# Searching crystals of three elements for a wanted band gap

Out of 10 crystals of three elements, which one has a band gap of 1.71 eV (within 0.20 eV)? To find out, we calculated the band gap for the candidates one after the other, using rSCAN in VASP 6.6.1. The known mean atomic mass values of the candidates are these:

```
candidate,mean atomic mass (u)
TaNbO5 (Cmcm),51
Ta2IrW (Heusler),184
GaAlSb2 (R3m),85
AlBN2 (P3m1),16
Fe3Co2Pt (P-3m1),80
NdAu2Sn2 (I4/mmm),155
ScAlN2 (P4/mmm),25
PdBiSe (P2_13),131
ZrSnO4 (Pnc2),46
VWSb2 (P-6m2),120
```

Among crystals of three elements, earlier results show that a smaller band gap is mostly found where the mean atomic mass is higher. This guided our choice.

1. For NdAu2Sn2, our first candidate, we get a band gap of 0.00 eV.
2. This is too low, so next we tried a crystal with a lower mean atomic mass: GaAlSb2, whose mean atomic mass is 85 u. It gives 0.62 eV.
3. The result is too low. TaNbO5, with a mean atomic mass of 51 u, is a candidate with a lower mean atomic mass, and it gives 1.73 eV.

This crystal fits the target of 1.71 eV, and the search ends after three runs.